Tuning the density of AlIn2BSb4 (Pmm2) by share of Sb replaced by As

We want the share of Sb replaced by As at which AlIn2BSb4 (Pmm2) has a density of 5.15 g/cm³, to within 0.02 g/cm³. The runs below use PBEsol in SIESTA 5.4.2. For this question, the choice is limited to 0, 12.5, 62.5, 87.5 and 100 %, since those are the only settings at which runs are possible.

We start at 0 %. This gives 5.40 g/cm³. Starting from an extreme setting, the first result was too high. Settings on that side are exhausted by definition, so we move inward to 12.5 %. The result there is 5.38 g/cm³. The direction was right, but the step was too short. The next run, further on at 62.5 %, gives 5.24 g/cm³. Drawing a straight line through the last two results, the target falls at about 95 %. The nearest setting we can use is 100 %. It gives 5.08 g/cm³. Fitting a straight line to the last two runs gives about 84 %. The nearest available setting, 87.5 %, yields 5.15 g/cm³. This is acceptably close to the target of 5.15 g/cm³, so the search is complete.